# Selection of a crystal by minimum direct gap from crystals that contain sulfur

Which of 11 crystals that contain sulfur has a minimum direct gap of 2.6 eV, within 0.1 eV? We calculated the minimum direct gap with HISS in the unnamed code, one candidate at a time. Prior to these calculations, the geometries were relaxed with HSE06.

The candidates and their previously known mean atomic mass are as follows.

```json
[
  {"candidate": "Ag2GeTeS2 (Imm2)", "mean atomic mass (u)": 80.02},
  {"candidate": "Bi2SO2 (Pnnm)", "mean atomic mass (u)": 96.40},
  {"candidate": "Cd3Hg2SeS4 (I-4m2)", "mean atomic mass (u)": 94.56},
  {"candidate": "Pb7Se2S5 (C2/m)", "mean atomic mass (u)": 126.33},
  {"candidate": "Cu2HgGeS4 (I-42m)", "mean atomic mass (u)": 66.07},
  {"candidate": "SiS2 (C222_1)", "mean atomic mass (u)": 30.74},
  {"candidate": "ZnAlPS (R3m)", "mean atomic mass (u)": 38.85},
  {"candidate": "Sc2TeS2 (Immm)", "mean atomic mass (u)": 56.33},
  {"candidate": "CdHg2Se2S (Cmc2_1)", "mean atomic mass (u)": 117.27},
  {"candidate": "InAg2BS4 (I-4)", "mean atomic mass (u)": 58.70},
  {"candidate": "Cd5S4O (I-4m2)", "mean atomic mass (u)": 70.63}
]
```

Earlier results for crystals that contain sulfur show that those with a higher mean atomic mass mostly have a smaller minimum direct gap. This trend was used to guide the choice among the candidates.

1. We began with Pb7Se2S5, for which the minimum direct gap is 1.0 eV.
2. The value lies below the target. The next candidate, Ag2GeTeS2, has a lower mean atomic mass of 80.02 u and gives 1.4 eV.
3. Since the result is too low, Sc2TeS2, whose mean atomic mass is lower at 56.33 u, was calculated next, giving 2.6 eV.

As this value matches the target within the tolerance, the search ends with this crystal, after three runs in total.